Among 14 crystals of space group Imm2, we look for a longitudinal speed of sound of 4.9 km/s, allowing a tolerance of 0.1 km/s. The longitudinal speed of sound is computed with PET-OMat-S in UPET, one candidate at a time.

For each candidate, the volume per atom from earlier calculations is given in the table below.

| candidate | volume per atom (Å³) |
|---|---|
| In3SbAs2 | 31.8 |
| TaNbGe2BiSb | 20.1 |
| Si7Ge3Sn4 | 25.2 |
| MgZn3CdSe5 | 25.5 |
| AlGa2SbAs2 | 25.8 |
| Cd5Se4S | 29.1 |
| Al2GaAsP2 | 21.7 |
| Nb3AsP2 | 16.7 |
| LaYAl2Si2 | 21.7 |
| Sc2Al2GaN5 | 12.4 |
| VZnNi | 12.5 |
| La2Pt2SiGe | 22.9 |
| Ga7As2P3N2 | 18.7 |
| AlIn2As2P | 26.3 |

The choice of the next candidate follows a tendency seen in earlier results for crystals of space group Imm2, where a larger volume per atom mostly goes with a lower longitudinal speed of sound.

For La2Pt2SiGe, the first candidate, the longitudinal speed of sound comes out as 3.7 km/s.

The result lies below the target. Moving to a smaller volume per atom, we calculate Nb3AsP2 (volume per atom 16.7 Å³) and find 6.7 km/s.

A straight line through the last two results puts the target at a volume per atom of about 20.4 Å³. Of the crystals left, TaNbGe2BiSb comes nearest, with 20.1 Å³, and gives 4.5 km/s.

From the last two results, a linear estimate suggests a volume per atom of about 19.5 Å³. We therefore calculate Ga7As2P3N2, whose volume per atom of 18.7 Å³ is the closest left, and obtain 5.6 km/s.

The search ends here without a match for the target of 4.9 km/s. The results obtained so far, read alongside the guiding rule, indicate that the wanted crystal should have a volume per atom between 18.7 Å³ and 20.1 Å³. No candidate that remains untried has a volume per atom in this interval. Of the crystals computed, TaNbGe2BiSb came closest, with a value of 4.5 km/s.